# Finding a target formation energy within crystals of 5 elements

The question is which of 13 crystals of 5 elements reaches a formation energy of -0.4735 eV/atom, within 0.0900 eV/atom. I compute the candidates one by one with PBEsol in GPAW 26.7.0. For all candidates, the mean atomic mass is known in advance:

| candidate | structure | mean atomic mass (u) |
|---|---|---|
| BaCaZrHfO6 | I-4 | 54.3 |
| RbKCu2Br3Cl3 | Cm | 59.8 |
| Cd2Pb4TeSe4S | Amm2 | 127.4 |
| Cs3Zr3CuAu2N6 | C222 | 80.9 |
| KLaZrBiO6 | F-43m | 57.4 |
| FeCoSb2PS | Pm | 70.2 |
| BaNaCeAsO6 | F-43m | 47.1 |
| Cs2InAgBr5Cl | I4mm | 92.3 |
| Zn2Cu4SiGeSe8 | Amm2 | 69.8 |
| Li4Sc2BiSbS8 | P-1 | 44.1 |
| AlIn4BBi4P2 | C222 | 116.2 |
| Y3CuTeSeS3 | P-6 | 70.3 |
| Al6Ga4InBSb12 | Cm | 84.5 |

Among crystals of 5 elements, those with a higher mean atomic mass have mostly shown a higher formation energy in earlier results. I relied on this when selecting candidates.

For RbKCu2Br3Cl3, the first candidate, I get -1.0663 eV/atom.

That is too low, so I take a crystal with a higher mean atomic mass next: Y3CuTeSeS3, with 70.3 u. It gives -1.1999 eV/atom.

Contrary to the rule of thumb, Y3CuTeSeS3 took the value further from the target. The mean atomic mass clearly does not decide everything, and I go on. Since the value is below the target, I choose Al6Ga4InBSb12, whose mean atomic mass is higher at 84.5 u. Its result is -0.0497 eV/atom.

A straight line through the last two results puts the target at a mean atomic mass of about 79.3 u. Of the remaining candidates, Cs3Zr3CuAu2N6 comes nearest (80.9 u), and it gives -0.4231 eV/atom.

It matches the target of -0.4735 eV/atom, so the search ends with this crystal.